Determination of the strain along [100] under uniaxial stress at which LaCuSeO (P4/nmm) attains a given uniaxial stress

Calculations with PBEsol in VASP 6.6.1 are used to determine the strain along [100] under uniaxial stress at which the uniaxial stress of LaCuSeO (P4/nmm) equals -1.592 GPa, within 0.300 GPa. Only a limited set of settings is available for the calculations, namely -2, -1, +1 and +2 %.

First, the calculation is carried out at -2 %. The result is -2.848 GPa.

The next setting is fixed by the observation that more stretching needs more tensile stress. As the present value is too low, the run is made at -1 %. It gives -1.423 GPa.

The result agrees with the target within the tolerance, so the search is stopped after two runs.

From interpolation between the runs, the setting for exactly -1.592 GPa is estimated to be about -1.12 %.